Here the question is at which strain along [001] under uniaxial stress the mean nearest-neighbour distance of Zr2Hf3C5 (C2/m) comes to 2.322 Å (within 0.001 Å). Calculations with PET-OMat-S in UPET provide the answer. Runs are available at -1.6, -0.8, 0, +0.8 and +1.6 % and at no other settings.

A first run at 0 % returns 2.327 Å. The value so far is too high. Since stretching a crystal usually moves its atoms apart, the next run moved to −1.6 %, which gave 2.321 Å. This is within the tolerance of the target value, so the search ends here after two runs.